**Search over strain along [010] under uniaxial stress for a target density of TaNbAsP (Cm)**

Goal: the strain along [010] under uniaxial stress at which the density of TaNbAsP (Cm) reaches 9.611 g/cm³, within 0.004 g/cm³. Calculations use PET-OMAD-S in UPET. The choice is limited to -1.5, -0.75, 0, +0.75 and +1.5 %. Runs at other settings are not possible.

Run 1, at 0 %: 9.654 g/cm³. The result is too high. From physics, stretching a crystal usually lowers its density. That points to +0.75 % as the next setting. +0.75 % gives 9.632 g/cm³. A straight line through the last two runs reaches the target at about +1.47 %. The nearest available setting is +1.5 %. It gives 9.610 g/cm³. This lies within the tolerance. The search ends.